The target is a density of 6.797 g/cm³ for MoTeS (P-3m1), within 0.010 g/cm³. The setting to vary is the biaxial strain in the (0001) plane. Each run uses PBE+D3(BJ) in VASP 6.6.1. We can run the calculation at -0.8, 0, +0.8 and +1.6 %, and at no other setting.

The first run is at 0 %. It gives 6.880 g/cm³.

The value so far is too high. We know that stretching a crystal usually lowers its density. The next setting is therefore +0.8 %. It gives 6.792 g/cm³. The target of 6.797 g/cm³ is met within the tolerance. The search stops here.